### Finding the biaxial strain in the (001) plane for a target volume per atom in Ga2InP3 (Imm2)

This search concerns Ga2InP3 (Imm2) and its volume per atom. The target is 21.241 Å³, with a tolerance of 0.050 Å³. The setting to vary is the biaxial strain in the (001) plane, and the runs use PBEsol in VASP 6.6.1. Runs can be carried out at -2, -1, 0, +1 and +2 % and at no other settings.

We begin with a run at +2 %. This gives 22.152 Å³. The current value is too high. From physics, stretching a crystal usually gives it more volume. The search therefore moves to +1 %. This run gives 21.939 Å³. By a linear estimate, the target lies at about -2.3 %. We take the nearest available setting, -2 %. The result is 21.250 Å³. This value is close enough to 21.241 Å³. The search ends after three runs.